From 16 crystals with the half-Heusler structure, a crystal is to be identified whose minimum optical phonon frequency is 318 cm⁻¹, within 7 cm⁻¹. The minimum optical phonon frequency is obtained one candidate at a time from PBE calculations in GPAW.

Earlier calculations provide the mean nearest-neighbour distance for every candidate, as shown below.

| candidate | mean nearest-neighbour distance (Å) |
|---|---|
| NiPtSi | 2.40 |
| YHF | 2.34 |
| MnHgSi | 2.71 |
| NiMoSi | 2.43 |
| YPtBi | 2.92 |
| YRuBi | 2.88 |
| LiMgAl | 2.73 |
| HfNiSi | 2.51 |
| PdMoSi | 2.57 |
| ScHF | 2.20 |
| NaScSn | 2.94 |
| MnNiSb | 2.56 |
| ZrCoP | 2.47 |
| CoMoSi | 2.40 |
| HfPtSi | 2.64 |
| InAgSn | 2.97 |

Among crystals with the half-Heusler structure, the minimum optical phonon frequency has in earlier results mostly fallen as the mean nearest-neighbour distance rises, and the search is guided accordingly. The search begins with InAgSn. Its minimum optical phonon frequency is calculated to be 63 cm⁻¹. As the value falls short of the target, the next candidate should have a smaller mean nearest-neighbour distance. This is ScHF, at 2.20 Å, which gives 317 cm⁻¹. This crystal is therefore the one sought, and the search ends.